**Pressure and the minimum direct gap of P4S5 (P2_1/m)**

This section determines the pressure at which the minimum direct gap of P4S5 (P2_1/m) reaches 2.437 eV, within 0.020 eV, using r2SCAN+D3(BJ) calculations in VASP. Runs can be carried out at 0, 1, 2 and 3 GPa, and at no other setting.

The opening run is made at 2 GPa and gives 2.398 eV.

As the value falls short of the target and the direction of change is not yet known, a further run at 0 GPa is made. It yields 2.576 eV.

The runs at 0 GPa and 2 GPa enclose the target. An intermediate setting, 1 GPa, gives 2.474 eV.

No available setting meets the target within the tolerance. The target of 2.437 eV lies between the results for the neighbouring settings 1 GPa and 2 GPa, but neither result is close enough. The nearest is 1 GPa, with 2.474 eV, and a linear interpolation between the two reaches the target at about 1.5 GPa.